Runs at different values of the biaxial strain in the (001) plane were performed with r2SCAN in VASP 6.6.1 in order to bring the density of Ta5Si3 (I4/mcm) to 12.709 g/cm³, within 0.030 g/cm³. Runs are possible at -1.6, -0.8, 0, +0.8 and +1.6 % only, and no other settings were considered.

The initial run is performed at 0 % and gives 12.976 g/cm³. The last value was found to be too high. This points to the side of +1.6 %, because stretching a crystal usually lowers its density, and a value of 12.715 g/cm³ was obtained with that setting. The result therefore agrees with the target of 12.709 g/cm³ within the tolerance, so no further runs were made. In total, two runs were required.